The question addressed here is which strain along [001] under uniaxial stress yields a transverse strain of 0.13 % for ZrTi3Si4Ge4 (C2), within 0.02 %. It is answered by PBE calculations in CP2K. The settings accessible to the calculations are restricted to -1, -0.5, +0.5 and +1 %.

The search is started at −1 %, which yields 0.24 %. The last value was found to be too high. This points to the side of −0.5 %, because a crystal that is stretched in one direction usually shrinks across it, and a value of 0.12 % was obtained with that setting. The result therefore agrees with the target of 0.13 % within the tolerance, so no further runs were made. In total, two runs were required.